For WMoO6 (P4cc), we look for the biaxial strain in the (001) plane at which the minimum direct gap comes to 3.12 eV within 0.01 eV. All runs use PBE0@PBE and are done in GPAW. Structural relaxation was done in a separate step with r2SCAN, ahead of these calculations. Runs can be done at -2.25, -1.5, -0.75 and 0 %, but not at any setting in between or beyond.

Our starting point is -1.5 %, which gives 3.22 eV.

Since the result is too high and the direction is not yet known, we make a second run at -0.75 %. The result is 3.18 eV.

A straight line through the last two runs reaches the target at about +0.38 %. The nearest available setting is 0 %, which gives 3.12 eV.

That is close enough to the target of 3.12 eV, so the search ends after three runs.